**A search among films with (11-20) faces for a given electron affinity**

The goal is an electron affinity of 1.77 eV, within 0.05 eV, among 9 films with (11-20) faces. The candidates are calculated one by one with PBE+D3 in SIESTA. These calculations start from structures that had already been relaxed with PBE. The table below collects the band gap for every candidate, taken from earlier calculations.

| candidate | crystal structure | film | band gap (eV) |
|---|---|---|---|
| Al3As2P(11-20) | P3m1 | 4.0 Å | 2.1 |
| Ga5As3P2(11-20) | R3m | 6.0 Å | 0.4 |
| AlCuNCl(11-20) | P3m1 | 4.9 Å | 1.0 |
| GaInAsP(11-20) | P3m1 | 8.3 Å | 1.5 |
| AlInAs2(11-20) | R3m | 8.4 Å | 1.3 |
| Na6BiSb(11-20) | P-6m2 | 10.9 Å | 0.4 |
| NaLaSeO(11-20) | R3m | 8.0 Å | 2.6 |
| Al5As4P(11-20) | R3m | 4.0 Å | 2.1 |
| MgZnO2(11-20) | P3m1 | 8.2 Å | 2.2 |

To pick candidates, we rely on what earlier results for films with (11-20) faces show: those with a larger band gap mostly have a smaller electron affinity.

Starting with AlCuNCl(11-20), the electron affinity is 3.90 eV. That is too high, so a crystal with a larger band gap is next: NaLaSeO(11-20), whose band gap is 2.6 eV. It gives 1.78 eV. With this result the search is complete, as this crystal is the one we set out to find.